Static permittivity of LaCuSeO (P4/nmm) tuned by biaxial strain in the (001) plane

The question was at which biaxial strain in the (001) plane the static permittivity of LaCuSeO (P4/nmm) came to 20.44, within 0.08. This was answered by PBEsol calculations in VASP. Only the settings -2.4, -1.6, -0.8 and 0 % were available for runs.

Started at -2.4 %. Result: 18.75. The result of the first run, made at an end of the range of settings, was too low. That left only the settings on one side. -1.6 % was tried next and gave 19.23. The last two results, joined by a straight line, put the target near +0.42 %. The next run was at 0 %, the closest available, and gave 20.43. The result lay within the tolerance, so the search stopped there.